Which of 12 crystals of space group Cm has a bulk modulus of 164.63 GPa, within 8.00 GPa? I calculated the bulk modulus with PET-OMat-S in UPET 0.3.1, one candidate at a time.

For each candidate, the volume per atom is already known from earlier calculations. I collect these values in the following table.

```
candidate,volume per atom (Å³)
GaInS3,25.25
Ta3Si5Ge,15.04
MgCu5S6,18.49
Al4InAs2P3,22.83
Sc3AlIn2N6,11.55
NbBiSe4,28.98
Al2Ga3Sb3N2,20.51
MnCo2NiB2,8.87
Nb3W3C5,11.83
Si5SnC6,11.35
Ga3In2As3P2,24.74
Al3Ga3Sb2N4,15.49
```

For crystals of space group Cm, earlier results indicate that a larger volume per atom mostly goes with a smaller value of bulk modulus, and I chose the candidates with this in mind.

My first calculation was for Si5SnC6. The result is 187.66 GPa.

Too high, so I looked for a larger volume per atom and took Nb3W3C5 (11.83 Å³). The result is 211.01 GPa.

Against the rule of thumb, Nb3W3C5 took the result further from the target. The volume per atom alone does not decide the outcome, and the search goes on. Since the result is too high, the next candidate has a larger volume per atom. I chose Ta3Si5Ge (15.04 Å³), which gives 168.16 GPa.

This crystal meets the target of 164.63 GPa, and I ended the search here.